## Which share of Si replaced by Sn gives the wanted lattice parameter b for HfTiSi2Ge2 (F222)

The task is to find the share of Si replaced by Sn at which the lattice parameter b of HfTiSi2Ge2 (F222) reaches 8.7068 Å, within 0.0100 Å. Calculations with PBE in the unnamed code answer it. Only 0, 8.33, 12.5 and 25 % can be used. Other settings are not available for runs.

First run: at 12.5 %, the value is 8.7256 Å.
That is too high. The direction is not yet known. A second run goes at 0 %. It gives 8.6263 Å.
A linear estimate from the last two runs points to about 10.1 %. The closest setting that can be used is 8.33 %. The result there is 8.7014 Å.
That is close enough to 8.7068 Å. No further runs are needed.